For Cr2CuTe2S2 (Cm), I searched for the biaxial strain in the (100) plane that gives a mean nearest-neighbour distance of 2.3514 Å within 0.0010 Å, using calculations with PBEsol in VASP 6.6.1. The settings available to me were -2.25, -1.5, -0.75 and 0 %, and no others.

I started at −2.25 % and got 2.3391 Å.

Because stretching a crystal usually moves its atoms apart, and my value was too low, I tried −0.75 % next and obtained 2.3488 Å.

A linear estimate from the last two runs put the target at about −0.35 %. I could not use that value exactly, so I ran 0 % instead and obtained 2.3542 Å.

Neither −0.75 % nor 0 % gives a result within the tolerance of the target, although the target of 2.3514 Å lies between their results and the two settings are neighbours. The best I could get was 2.3488 Å with −0.75 %. A straight line between the two results reaches the target at roughly −0.39 %.